**A target band gap among crystals that contain titanium**

Which of 10 crystals that contain titanium has a band gap of 1.11 eV, within 0.05 eV? The band gap is calculated for one candidate at a time, with LDA in CP2K 2026.2. Earlier calculations provide the mean nearest-neighbour distance of all candidates. They are collected in the table below.

```
candidate	mean nearest-neighbour distance (Å)
Ti2N2O (I4/mmm)	1.87
TiSiO4 (Cmmm)	1.81
ZrTiSn2O6 (Fm-3m)	2.12
ZrTiCo2P2 (P-4m2)	2.36
Ti4Al2CN (P-3m1)	2.24
ZrTiSi3Ge (C2)	2.59
Ti2Si3C5 (P3m1)	1.90
TiVMo2Te8 (Pm)	2.70
TiSi (P4/nmm)	2.62
Zr2TiMoTe8 (P2/m)	2.77
```

For crystals that contain titanium, earlier results link a larger mean nearest-neighbour distance with a smaller band gap in most cases. The choice of the next candidate followed this rule. The search starts with ZrTiSi3Ge. The result is 0.00 eV. The result is too low. The next crystal, Ti2Si3C5, has a smaller mean nearest-neighbour distance of 1.90 Å. It yields 1.11 eV. The crystal meets the condition. The search took two runs.